## Finding a crystal with a chosen minimum direct gap among crystals of three elements

Using AK13 in VASP, we calculate the minimum direct gap of 11 crystals of three elements one after the other until one of them comes within 0.10 eV of 1.19 eV. All structures used here were first relaxed with HSE06. The table below lists the mean atomic mass of each candidate, which is already known.

```
candidate  structure  mean atomic mass (u)
InAlSb2         P3m1                 96.33
GaBiO3            Cm                 65.34
Cd2SnO4         Pbam                 58.22
HgPbSe2        P-4m2                141.43
MgSiO3           R-3                 20.08
HgPbS2         P-4m2                117.98
AlBiO3            Cm                 56.79
HgPbTe2        P-4m2                165.75
InBiO3            Cm                 74.36
ScVO4       I4_1/amd                 26.65
InAlN2          P3m1                 42.45
```

In crystals of three elements, as earlier results show, the minimum direct gap mostly decreases as the mean atomic mass becomes higher. This served as our guide in the search. First we calculate MgSiO3 and obtain 8.15 eV. The result is above the target. We therefore pick HgPbTe2, whose mean atomic mass is higher at 165.75 u, and obtain 1.22 eV. That matches the target of 1.19 eV, and the search stops after two runs.